**Which thickness of a film with (11-20) faces gives the band gap we want for AlInAs2 (P3m1)**

We want the thickness of a film with (11-20) faces at which AlInAs2 (P3m1) has a band gap of 2.62 eV, to within 0.04 eV. To find it we run HSE06 in VASP at several settings. Calculations can be done at 4.1, 8.3, 12.4 and 16.6 Å, and at no other setting.

The first run, at 16.6 Å, gives 1.70 eV.

With the first run at an end of the range and its value too low, there is just one side left to search. Next in line is 12.4 Å, giving 1.78 eV.

The value moved toward the target but did not reach it, so we push on to 8.3 Å. The result is 2.15 eV.

Right direction, too small a step. So we continue to 4.1 Å and get 2.59 eV.

That is within the tolerance, so the search ends here.

Below is the full list of runs, in the same order as they were made.

| thickness (Å) | band gap (eV) |
|---|---|
| 16.6 | 1.70 |
| 12.4 | 1.78 |
| 8.3 | 2.15 |
| 4.1 | 2.59 |